**Band gap as a selection criterion for crystals that contain oxygen**

The task is to find, among 12 crystals that contain oxygen, one with a band gap of 2.2 eV ± 0.2 eV. The candidates are calculated one after another with PBEsol in VASP 6.6.1. Earlier calculations give the following values of mean nearest-neighbour distance for the candidates.

```
candidate	structure	mean nearest-neighbour distance (Å)
Zn4CdO5	Imm2	1.9917
Nb3WO8	Cmmm	1.9981
Mg4CdO5	I-4m2	2.0006
HfSiO4	C2	1.6985
HfVO4	I-4m2	1.9472
AlInCu2O4	R-3m	1.8935
Hf2SiGeO8	P3m1	1.7587
SiGe2SnO8	Cmm2	1.8521
ScAl5Ag6O12	P-31m	1.9691
SnSiO4	P2_1/c	1.8219
SrMgZrHfO6	Pmm2	2.0829
Zn2SnO3	I4/mmm	2.1082
```

For crystals that contain oxygen, earlier results suggest that a larger mean nearest-neighbour distance usually comes with a smaller band gap, so the choice follows that trend.

The search begins with SiGe2SnO8, and the result is 1.7 eV.

The value is too low. Moving to a smaller mean nearest-neighbour distance, we calculate SnSiO4, whose mean nearest-neighbour distance is 1.8219 Å, and obtain 2.1 eV.

Its result lies within the tolerance, so this is the crystal that was looked for.